Calculations with PBE in VASP are made one candidate at a time, to find which of 12 crystals that contain lanthanum has a volume per atom of 14.6 Å³, within 0.5 Å³. Already on hand for all candidates is the mean atomic mass, given below.

| candidate | structure | mean atomic mass (u) |
|---|---|---|
| La2Hf2O7 | Fd-3m | 67.89 |
| LaGe2 | I4_1/amd | 94.72 |
| La2CuSi | P4/mmm | 92.36 |
| La3Ni5Ge | Imma | 86.98 |
| LaScAlBiO6 | R3 | 51.58 |
| La5In11Ni6 | Cmmm | 104.99 |
| LaMnSn2 | Cmcm | 107.82 |
| La2AlRuO6 | R-3 | 50.19 |
| LaIr3SiGe | P6_3/mmc | 136.05 |
| La2GaCu | P4/mmm | 102.77 |
| LaGaFe5 | Pnma | 69.69 |
| La3Ni8B4C2 | Fmmm | 56.09 |

Previous results offer a hint for crystals that contain lanthanum: where the mean atomic mass is higher, the volume per atom is mostly larger too. First up is LaIr3SiGe, with a result of 17.6 Å³. Since the value is above the target, LaMnSn2 follows, its mean atomic mass of 107.82 u being lower. It returns 25.4 Å³. Here LaMnSn2 goes the wrong way, which shows that mean atomic mass is not the whole story. The search continues. Since the value is above the target, La3Ni8B4C2 follows, its mean atomic mass of 56.09 u being lower. It returns 12.1 Å³. By a linear estimate from the last two results, the target lies near a mean atomic mass of 65.81 u. The closest remaining candidate is La2Hf2O7, at 67.89 u, which yields 14.3 Å³. This is the crystal the search was looking for, found after four runs.